### Finding the biaxial strain in the (10-10) plane at which La3In (P6_3/mmc) reaches a target density of states near the Fermi level

Calculations at the PBEsol level in Quantum ESPRESSO were used to locate the biaxial strain in the (10-10) plane at which La3In (P6_3/mmc) attains a density of states near the Fermi level of 1.20 states/eV per atom, to within 0.01 states/eV per atom. Runs can be carried out only at -3.6, -2.4, -1.2 and 0 %, with no intermediate settings.

We began at 0 %, which yields 1.30 states/eV per atom.

With the first run placed at one end of the range of settings and its result too high, all remaining candidates lie on a single side. Among them, -1.2 % comes next, and it gives 1.26 states/eV per atom.

The last step went in the right direction but not far enough, so we continued further to -2.4 %, which gives 1.22 states/eV per atom.

Moving in the same direction to -3.6 %, since the last step had not gone far enough, we find 1.20 states/eV per atom.

This value is within the tolerance, so the search ends after four runs.